The task is to find the pressure at which the lattice parameter c of AlFeO3 (R32) reaches 13.27 Å, within 0.01 Å. Each run is a PBEsol calculation in VASP 6.6.1. Only the settings 0, 2, 4 and 6 GPa are supported for runs.

Starting at 6 GPa, the run returns 13.18 Å. The current value is too low. Since pressure usually shortens the lattice parameters, the next run uses 2 GPa, which gives 13.27 Å. That lies within the tolerance, which ends the search.